### Finding the biaxial strain in the (0001) plane at which GeBiSbSe4 (R3m) reaches a target volume per atom

For GeBiSbSe4 (R3m), the aim is to find the biaxial strain in the (0001) plane at which the volume per atom comes to 23.52 Å³, within 0.01 Å³, using LDA calculations in VASP 6.6.1. Only the settings -0.75, 0, +0.75 and +1.5 % were available for the runs.

With 0 % as the first setting, the result is 23.62 Å³.

It is known that stretching a crystal usually gives it more volume. With the present value too high, the next run therefore uses -0.75 %, which yields 23.52 Å³.

Here the tolerance is met, and the search stops after two runs in total.